## The Debye temperature of crystals of space group C2/m that contain nitrogen: a screening study

Which of 10 crystals of space group C2/m that contain nitrogen has a Debye temperature of 784.61 K, within 10.00 K? The Debye temperature is calculated with PET-OMat-S in UPET 0.3.1, one candidate at a time. Each candidate is listed below with its mean atomic mass, which is already known.

| candidate | mean atomic mass (u) |
|---|---|
| AlIn4N5 | 56 |
| ZrHfTiN3 | 60 |
| Sc4In3N7 | 44 |
| YSc2N3 | 37 |
| Sc2GaIn2N5 | 46 |
| ZrTi2N3 | 38 |
| Ta2Nb3N5 | 71 |
| Sc4AlN5 | 28 |
| YSc4N5 | 34 |
| Zr5C2N3 | 52 |

The choice of candidates follows a trend seen in earlier results for crystals of space group C2/m that contain nitrogen, where a higher mean atomic mass mostly goes with a lower Debye temperature. Candidate 1 is YSc2N3, and the result is 739.95 K. This is below the target, so the next candidate has a lower mean atomic mass: YSc4N5, with a mean atomic mass of 34 u. It gives 783.56 K. This matches the target within the tolerance, so this crystal is the one sought.